We want the bulk modulus of Mg2Si (antifluorite) to be 60 GPa, within 1 GPa. The question is which biaxial strain in the (001) plane gives this. Calculations with PBEsol in Quantum ESPRESSO answer it. Calculations are available only at -2.4, -1.6, -0.8 and 0 %.

Start with 0 %. The calculation returns 57 GPa. Since the first run sits at the end of the range and gives a value that is too low, only one direction is open. We try -0.8 %. This gives 60 GPa. This value is close enough to the target of 60 GPa. The search stops here.